To find a crystal among 10 crystals with the rock-salt structure with a product of resistivity and mean free path of 55.44 ×10⁻¹⁶ Ω m², within 1.00 ×10⁻¹⁶ Ω m², the candidates were calculated one by one with AM05, using VASP 6.6.1.

The volume per atom of each candidate was already known from earlier calculations and is listed below.

```
candidate  volume per atom (Å³)
ScAs                       19.9
ZrC                        12.7
SnAs                       23.3
TiC                         9.9
TaC                        10.9
YS                         20.4
NbC                        10.9
YAs                        23.8
YSe                        23.1
TiN                         9.3
```

For crystals with the rock-salt structure, a larger volume per atom had mostly coincided with a larger product of resistivity and mean free path in earlier results, so candidates were selected with this in mind.

1. The search began with ZrC, which gave 31.30 ×10⁻¹⁶ Ω m².
2. As the result lay below the target, YS was taken next for its larger volume per atom of 20.4 Å³, and it gave 9.80 ×10⁻¹⁶ Ω m².
3. The calculation for YS did not follow the rule of thumb and led away from the target, so the volume per atom was not the only factor. Further candidates were then tried. Since the result was too low, the next candidate was chosen with a larger volume per atom. This was YAs (23.8 Å³), which gave 54.88 ×10⁻¹⁶ Ω m².

With this result the crystal being looked for had been found, after three runs.